Reaching a chosen static permittivity in Na2HCl (R-3m) by adjusting biaxial strain in the (0001) plane

Our aim is to tune the biaxial strain in the (0001) plane until the static permittivity of Na2HCl (R-3m) equals 8.6 within 0.1, with every step computed using PBEsol in Quantum ESPRESSO. For this question we are restricted to runs at -2.4, -1.6, -0.8 and 0 %.

The search opens with a run at 0 %, and the result is 9.0. An extreme setting was used for the first run, and the value it produced is too high. This leaves settings on one side only, and the natural next step is −1.6 %. That run gives 8.3. A straight line through the last two runs reaches the target at about −0.91 %. The nearest available setting is −0.8 %, and there the result is 8.6. The result is close enough to the target value of 8.6 to fall within the tolerance, and the search is complete after three runs.

For reference, every run discussed so far is collected in the following table, in the order in which it was carried out.

```
strain (%)  static relative permittivity
0                                    9.0
−1.6                                 8.3
−0.8                                 8.6
```